## Selecting from crystals of space group Pc by band gap

Among 14 crystals of space group Pc, one with a band gap of 2.457 eV, within 0.200 eV, is sought. The band gap is obtained with HSE06 in VASP, one candidate per run. The crystal structures were relaxed with r2SCAN before these calculations. The mean atomic mass is already known for every candidate and is listed below.

```
candidate,mean atomic mass (u)
Cu3AsSe4,72.68
TiSeS,52.97
ScIn3O6,48.54
ZnCdSiGeO6,37.45
ZrHfSe4,97.60
ZnCd3Se4,89.81
SnSeS,76.58
HfTiO4,48.39
Pd2TeSeS2,80.59
Cd2GeSnAsP3,73.00
MgZn3O4,35.56
HfVO4,48.90
TaNbP2,83.95
Cd3HgSe4,106.71
```

The candidates are crystals of space group Pc. For such crystals of space group Pc, earlier results link a higher mean atomic mass with a smaller band gap in most cases. The choice relies on this link.

The search starts with Pd2TeSeS2, which gives 1.139 eV.

The value falls short of the target, so the search moves to a lower mean atomic mass. Cu3AsSe4, at 72.68 u, gives 0.000 eV.

The result for Cu3AsSe4 moved away from the target, against the rule of thumb, so mean atomic mass alone does not decide the outcome. The search continues. Since the value is below the target, a crystal with a lower mean atomic mass is chosen next. This is MgZn3O4 (35.56 u), which gives 3.090 eV.

On a linear estimate, the target corresponds to a mean atomic mass of about 43.16 u. Among the candidates not yet tried, HfTiO4 is closest with 48.39 u. Its result is 4.831 eV.

For HfTiO4, the result departs from the rule of thumb and moves away from the target. Factors besides mean atomic mass play a role here. The search proceeds. To bring the value down, TiSeS is calculated next, with a higher mean atomic mass of 52.97 u. It yields 1.881 eV.

Fitting a straight line to the last two points gives a target mean atomic mass near 52.08 u. HfVO4, with 48.90 u, is the nearest candidate left and gives 2.542 eV.

This is within the tolerance. The search ends after six runs with this crystal.